For ZrHfMoN3 (P3m1), the biaxial strain in the (0001) plane is sought at which the volume per atom equals 10.42 Å³ within a tolerance of 0.03 Å³. The calculations use LDA in Quantum ESPRESSO. At settings other than -2.4, -1.2, 0, +1.2 and +2.4 %, no runs could be done.

The search begins at 0 %, where the result is 10.75 Å³. It is known that stretching a crystal usually gives it more volume. With the current value too high, the search therefore moves to -2.4 %, where the result is 10.42 Å³. Since this value satisfies the tolerance, the search terminates after two runs.